We want to find the pressure at which ZnPb2F6 (I4/mmm) has a band gap of 5.99 eV, within 0.02 eV. The runs are done with HSE06@PBE in GPAW. Before the calculations, all structures were relaxed with a different method, rVV10. Keep in mind that calculations are available only at 0, 2.5, 5 and 7.5 GPa, so the answer has to be one of these settings.

The calculation at 0 GPa comes out at 5.83 eV. A value that is too low at an extreme setting leaves only one direction open. Accordingly, 2.5 GPa was examined next, and it gave 5.99 eV. This meets the target of 5.99 eV within the tolerance, so no further runs are needed.